**Maximum zone-centre phonon frequency without LO shift of AlN (wurtzite) as a function of biaxial strain in the (0001) plane**

We sought the biaxial strain in the (0001) plane at which the maximum zone-centre phonon frequency without LO shift of AlN (wurtzite) reaches 697.4 cm⁻¹ within 0.9 cm⁻¹, using PBE calculations in VASP 6.6.1. Calculations are available only at the following settings: -0.75, 0, +0.75 and +1.5 %.

The first setting, +0.75 %, gives a value of 702.4 cm⁻¹.

This lies above the target. A second run at +1.5 %, needed to determine the direction of change, yields 697.0 cm⁻¹. This agrees with the target of 697.4 cm⁻¹ within the tolerance, and the search ends after two runs.